## The share of Zn replaced by Ag required for a target density of ZnPt (P4/mmm)

The task is to find the share of Zn replaced by Ag at which ZnPt (P4/mmm) has a density of 15.50 g/cm³, within 0.02 g/cm³, using PBEsol in the unnamed code. Calculations are available only at the following settings: 0, 25, 50, 75 and 100 %.

The first run, at 75 %, gives 15.82 g/cm³. Since the value is too high and its trend unknown, a second run is made at 100 %. It yields 15.99 g/cm³.

A straight line through the two latest runs gives about 28 %. Rounded to the nearest setting, 25 %, the run yields 15.57 g/cm³. Moving further in the same direction, the run at 0 % gives 15.50 g/cm³. With this value inside the tolerance, the search is complete after four runs.